Using PET-OMat-S in UPET 0.3.1, we calculate the longitudinal speed of sound of candidates from a set of 11 crystals that contain hafnium, one at a time, until one lies within 0.10 km/s of 6.37 km/s. We already know the mean atomic mass of all candidates. Here it is:

| candidate | structure | mean atomic mass (u) |
|---|---|---|
| Hf7V | P-6m2 | 162.5 |
| Hf4Ni7Ge6 | Im-3m | 91.8 |
| Hf2GeSn | R3m | 137.1 |
| Hf2Ti2C3N | R-3m | 62.8 |
| HfTi3Al2C2 | P3m1 | 50.0 |
| Hf2CoPd | Heusler | 130.6 |
| Sc2ZrHf5N2 | Amm2 | 110.2 |
| ZrHfSi2 | Pmc2_1 | 81.5 |
| Hf3Nb2Mo3N8 | Pm | 70.1 |
| HfTa2CrN4 | P3m1 | 81.1 |
| HfCo6SiGe5 | P6mm | 71.0 |

The choice is guided by what earlier results show for crystals that contain hafnium: where the mean atomic mass is higher, the longitudinal speed of sound is mostly lower.

For Hf2GeSn, the first crystal we try, the result is 3.30 km/s. Too low. We pick Hf2Ti2C3N, whose mean atomic mass is lower at 62.8 u, and obtain 7.06 km/s. A linear estimate from the last two results points to a mean atomic mass of roughly 76.4 u. The closest candidate left is HfTa2CrN4, at 81.1 u, which gives 5.04 km/s. Fitting a straight line to the last two results gives a mean atomic mass of about 69.1 u. The best match left is Hf3Nb2Mo3N8 (70.1 u), which comes out at 6.65 km/s. A straight line through the last two results puts the target at a mean atomic mass of about 72.0 u. Among the remaining candidates, HfCo6SiGe5 comes nearest (71.0 u), and it gives 5.82 km/s. The search stops here with no hit. Judging from the results and the selection rule, the mean atomic mass of the wanted crystal should lie between 70.1 u and 71.0 u, and no candidate left on the list has a mean atomic mass in that window. For reference, the nearest value came from Hf3Nb2Mo3N8: 6.65 km/s.